Finding the biaxial strain in the (0001) plane at which Cd4TeSe2S (P3m1) reaches a target band gap

For Cd4TeSe2S (P3m1), a band gap of 0.384 eV is wanted, within 0.007 eV. The biaxial strain in the (0001) plane that gives it is found from r2SCAN calculations in VASP. No settings other than -1.5, -0.75, 0, +0.75 and +1.5 % can be used for the runs.

The first run is made at 0 %. It gives 0.472 eV. Too high a value is obtained. One run does not show the direction. A second run is therefore made at −0.75 %, with 0.432 eV. The last two runs are joined by a straight line. It meets the target at about −1.65 %. At −1.5 %, the nearest setting, 0.389 eV is found. This is within the tolerance, and the search ends.